### Screening crystals that contain rubidium for a wanted minimum direct gap

Out of 12 crystals that contain rubidium, which one has a minimum direct gap of 1.3 eV, to within 0.1 eV? I calculated the candidates one by one with HSE06@PBE in GPAW. The atomic positions and cell shapes were taken from a prior r2SCAN relaxation.

Here is the mean atomic mass of every candidate, which is already available.

```
candidate          mean atomic mass (u)
RbKMg2F6 (Fm-3m)                     29
Rb2HgF4 (I4/mmm)                     64
RbSe3Cl (R3m)                        72
Rb6Br4O (R-3c)                       77
Rb2PdC2 (P-3m1)                      60
Rb3SiH7 (P4/mbm)                     27
RbBiF6 (R-3)                         51
RbCdBr3 (P6_3mc)                     88
RbAuI3 (C2/m)                       133
Rb3NbO8 (I-42m)                      40
CsRbPdBr5F (Imm2)                    83
RbAuSe (Cmcm)                       120
```

Earlier results show that, for crystals that contain rubidium, those with a higher mean atomic mass mostly have a smaller minimum direct gap. The choice of candidates follows this.

First up is Rb3SiH7, and its minimum direct gap is 4.1 eV.

Since the result is too high, I moved to a crystal with a higher mean atomic mass, namely Rb2HgF4 (64 u), which gives 5.3 eV.

Rb2HgF4 does not follow the rule of thumb: its result is further from the target. So other factors besides the mean atomic mass play a role. Since the result is too high, I moved to a crystal with a higher mean atomic mass, namely RbAuI3 (133 u), which gives 1.3 eV.

So this is the one, and the search ends after three runs.